## SiC (Pnnm): setting the maximum zone-centre phonon frequency without LO shift by pressure

The task is to find the pressure at which the maximum zone-centre phonon frequency without LO shift of SiC (Pnnm) reaches 1014.10 cm⁻¹, within 5.00 cm⁻¹. We answer this with PET-OMAD-S calculations in UPET. The settings we are able to run are 0, 4, 8, 12 and 16 GPa, and no others.

We start at 0 GPa and get 949.48 cm⁻¹. The first run used the setting at one end of the range, and its result was too low. That leaves only the settings on one side, so the next run uses 4 GPa, which gives 975.75 cm⁻¹. A linear estimate from the last two runs points to about 9.8 GPa. We take 8 GPa, the closest available setting, and get 1002.85 cm⁻¹. The direction was right but the step was too small. Going on to 16 GPa, we get 1050.10 cm⁻¹. The target lies between the results at 8 GPa and 16 GPa, so we try 12 GPa, which lies in between. It gives 1027.76 cm⁻¹. Between 8 GPa and 12 GPa there is no further setting to try, and neither of them lands within the tolerance of the target. Of the two, 8 GPa comes closest with 1002.85 cm⁻¹. If we draw a straight line between the results, 1014.10 cm⁻¹ is reached at about 9.8 GPa.